This search covers 14 crystals that contain potassium. The aim is a refractive index of 1.48, with a tolerance of 0.04, and the refractive index is computed with PBE in VASP for one candidate at a time. The table below lists the minimum direct gap of each candidate, taken from earlier calculations.

| candidate | minimum direct gap (eV) |
|---|---|
| RbKAl2Ge2O8 (P3) | 3.8 |
| KCdF3 (cubic perovskite) | 4.5 |
| KO (P-62m) | 2.1 |
| KZnF3 (cubic perovskite) | 5.2 |
| K2TaNbO6 (R3m) | 2.3 |
| KNbS3 (R3m) | 1.4 |
| K2BiSbO6 (R3) | 1.6 |
| KYS2 (R-3m) | 3.0 |
| KNbF6 (P4_2/mcm) | 5.5 |
| K2S (antifluorite) | 2.5 |
| K2SnAs2S6 (P-3) | 1.3 |
| K6ZnTe4 (P6_3mc) | 1.6 |
| KLaTi2O6 (Pmm2) | 2.5 |
| K3NbO8 (I-42m) | 2.9 |

A useful guide comes from earlier results for crystals that contain potassium: where the minimum direct gap is larger, the refractive index is mostly lower.

For the first candidate, K2BiSbO6, the result is 1.94. The target lies lower, so we went to a crystal with a larger minimum direct gap: K3NbO8, at 2.9 eV, which gives 1.64. A straight line through the last two results puts the target at a minimum direct gap of about 3.6 eV. Of the remaining candidates, RbKAl2Ge2O8 (3.8 eV) comes nearest, and it gives 1.62. Since the value is too high, we picked KCdF3, which has a larger minimum direct gap of 4.5 eV. The result is 1.51. This is within the tolerance, so this crystal is the one sought.